For Ga2In4AsP5 (Pm), we search for the biaxial strain in the (100) plane that yields a density of 4.832 g/cm³, allowing a deviation of 0.009 g/cm³. Each trial is a calculation with PET-OMAD-S in UPET. In answering it, we can draw only on calculations at -2, -1, 0, +1 and +2 %, the settings at which runs are possible.

We begin at 0 %, where the calculation yields 4.782 g/cm³. The result up to this point is too low. It is known that stretching a crystal usually lowers its density, so the setting has to be shifted accordingly, and with -1 % the calculation gives 4.827 g/cm³. This lies within the tolerance of the target, so the search ends here.